Among 8 films with (10-10) faces that contain silver, which one reaches a density of states near the Fermi level of 0.88 states/eV per atom, within 0.04 states/eV per atom? Calculations with r2SCAN in the unnamed plane-wave code go through them one at a time.

Earlier calculations already give the mean nearest-neighbour distance of each candidate:

```
candidate          crystal structure                     film  mean nearest-neighbour distance (Å)
CrAg2O2(10-10)                 P-3m1                    7.6 Å                                 2.04
Ti4GaAg(10-10)                     –   8 Å, Ag at the surface                                 2.58
YMgAg(10-10)                   P-62m                   19.6 Å                                 2.91
AgPtBi2(10-10)                 P-3m1                    3.8 Å                                 2.78
Zn2Ag(10-10)                P6_3/mmc                    8.8 Å                                 2.57
Cr2CuAg3O4(10-10)                  –  10 Å, Cu at the surface                                 2.01
Ag2Pd7(10-10)                  P-31m                    8.3 Å                                 2.70
Cr2Ag3AuO4(10-10)                  –  10 Å, Au at the surface                                 2.04
```

Earlier results for films with (10-10) faces that contain silver show that those with a larger mean nearest-neighbour distance mostly have a higher density of states near the Fermi level, which helps guide the choice.

We start with Cr2CuAg3O4(10-10). Its density of states near the Fermi level comes out at 0.24 states/eV per atom.

The result is below the target. Moving to a larger mean nearest-neighbour distance, we try Zn2Ag(10-10) (2.57 Å), which gives 0.36 states/eV per atom.

Below target. Next is YMgAg(10-10), chosen for its larger mean nearest-neighbour distance (2.91 Å), and it gives 0.88 states/eV per atom.

This is the crystal we were looking for, found after three runs.